The question is at which share of Zr replaced by Hf the formation energy of Zr3O (R-3c) reaches -1.484 eV/atom. A tolerance of 0.001 eV/atom is allowed. Calculations with PBEsol in VASP answer it. Only the following settings can be computed: 0, 33.3, 50, 83.3 and 100 %.

The first run is at 83.3 %. It gives -1.473 eV/atom. The result exceeds the target. We need a second point to see the trend. At 50 %, the value is -1.481 eV/atom.

Draw a straight line through the last two points. It meets the target near 38 %. At 33.3 %, the closest setting, we get -1.484 eV/atom. This matches the target of -1.484 eV/atom within the tolerance. The search ends after three runs.